# Screening crystals that contain selenium by density

This entry searches 12 crystals that contain selenium for one whose density is 4.916 g/cm³ to within 0.200 g/cm³. Candidates are calculated one after another with MACE-MPA-0, using MACE.

The candidates are listed below together with their known mean atomic mass.

\begin{tabular}{lrr}
\hline
candidate & structure & mean atomic mass (u) \\
\hline
In4TeSeO4 & C2/m & 72.98 \\
Zn5TeSeS3 & R3m & 62.97 \\
GaInTeSe & Amm2 & 97.78 \\
Mg3Zn5SeS7 & P3m1 & 43.95 \\
Zn4HgSeS4 & R3m & 66.93 \\
ZnBe3Se2S2 & P3m1 & 39.31 \\
Cd2TeSe & P4/mmm & 107.85 \\
SnPb2Te2Se & P-3m1 & 144.55 \\
Zn2Pb2Te3Se & Pmmm & 125.87 \\
Pb5SeS4 & Immm & 124.32 \\
CoPd3Te2Se2 & P3m1 & 98.92 \\
CdHg4Te4Se & R-3m & 150.41 \\
\hline
\end{tabular}

Earlier results for crystals that contain selenium point to a tendency for the density to be higher when the mean atomic mass is higher, and the search makes use of this.

1. The crystal CdHg4Te4Se comes first, and its density turns out to be 8.774 g/cm³.
2. That is too high, so a crystal with a lower mean atomic mass is chosen next: Zn4HgSeS4, whose mean atomic mass is 66.93 u. It gives 5.008 g/cm³.

With this the result falls inside the tolerance, which identifies the crystal that was looked for.